The goal is a band gap of 2.743 eV, within 0.200 eV, among 10 crystals that contain oxygen. The candidates are calculated one by one with r2SCAN in GPAW 26.7.0.

Earlier calculations already give the formation energy of each candidate, as listed in the table below.

```
candidate           formation energy (eV/atom)
HfSi2SnO8 (P2)                         -2.6192
NbAlPb2O6 (Amm2)                       -2.3447
Hf2N2O (P2_1/m)                        -2.3589
Ca2GeO4 (Pbam)                         -2.6616
RuO2 (rutile)                          -1.1843
CaMnO2 (P4/mmm)                        -2.4722
CaZrTiPbO6 (I-4)                       -3.0266
Sr2TaSnO6 (P4/mmm)                     -2.7607
Zn2Si2GeO8 (C2/m)                      -2.1612
Sr2ZrSnO6 (I4/m)                       -3.0564
```

For crystals that contain oxygen, earlier results suggest that the formation energy and the band gap mostly move in opposite directions, so those with a higher formation energy tend to have a smaller band gap. This guides the choice. For Sr2ZrSnO6, the first candidate, the calculation yields 4.811 eV. Because the result is too high, we choose CaMnO2 next, whose formation energy of -2.4722 eV/atom is higher. Its value is 0.000 eV. The linear estimate from the last two results is a formation energy of about -2.8053 eV/atom, so we take Sr2TaSnO6, whose formation energy of -2.7607 eV/atom is nearest among those left. It gives 0.000 eV. Because the result is too low, we choose CaZrTiPbO6 next, whose formation energy of -3.0266 eV/atom is lower. Its value is 2.896 eV. With this result the search is complete, as this crystal is the one we set out to find.